# Target band gap within crystals that contain arsenic

Which of these 13 crystals that contain arsenic has a band gap of 0.9 eV, give or take 0.1 eV? We work through them one by one with SCAN runs in GPAW. Structures come from an earlier relaxation with PBE.

Known mean atomic mass values for the candidates:

```
candidate,structure,mean atomic mass (u)
Al2GaAs2P,Imm2,50.8
Al4Sb3As,P3m1,68.5
GaInAsP,Pm,72.6
AlGa2AsPN,C222_1,47.7
Al3As2P,I-4m2,43.6
In3As2P,I-4m2,87.5
Al4SbAs2P,P-42m,51.3
Ga2AsP,R3m,61.3
AlInAsP,Pmm2,61.9
Ga3As2N,P3m1,62.2
KAsF6,R-3,28.5
Al3GaAs3P,Cm,50.8
Al5In2As6P,Cm,60.4
```

Earlier work on crystals that contain arsenic suggests a rule of thumb: where the mean atomic mass is higher, the band gap is mostly smaller. We follow it here.

First candidate: Ga3As2N, with a band gap of 0.0 eV.

That falls short. Trying a lower mean atomic mass with Al4SbAs2P (51.3 u) gives 0.9 eV.

This one fits 0.9 eV within the tolerance, so the search ends here after two runs.